## The mean nearest-neighbour distance of crystals that contain lanthanum and the search for a set value

The search covers 9 crystals that contain lanthanum. Target: a mean nearest-neighbour distance of 2.1364 Å, within 0.0200 Å. Each run is one HISS calculation in the unnamed code for one candidate.

For every candidate, we already know the mean atomic mass:

<table>
<tr><th>candidate</th><th>structure</th><th>mean atomic mass (u)</th></tr>
<tr><td>La4SnPb3O4</td><td>I4mm</td><td>113.3</td></tr>
<tr><td>La3YO6</td><td>Cm</td><td>60.2</td></tr>
<tr><td>LaCuO2</td><td>P6_3/mmc</td><td>58.6</td></tr>
<tr><td>LaAgO2</td><td>R-3m</td><td>69.7</td></tr>
<tr><td>LaSbO3</td><td>R3m</td><td>61.7</td></tr>
<tr><td>La3Sb2S</td><td>P-3m1</td><td>115.4</td></tr>
<tr><td>La2SnPbO2</td><td>P4mm</td><td>106.0</td></tr>
<tr><td>La4Sn3PbO4</td><td>I4mm</td><td>98.6</td></tr>
<tr><td>La2NiO4</td><td>I4/mmm</td><td>57.2</td></tr>
</table>

Among crystals that contain lanthanum, earlier results link mean atomic mass and mean nearest-neighbour distance: those with a higher mean atomic mass mostly have a larger mean nearest-neighbour distance. This helps us pick. First candidate: LaSbO3. Result: 2.0223 Å. This is too low. So the next crystal should have a higher mean atomic mass. We take LaAgO2, with mean atomic mass 69.7 u. It gives 2.1370 Å. This crystal meets the target of 2.1364 Å. The search ends after two runs.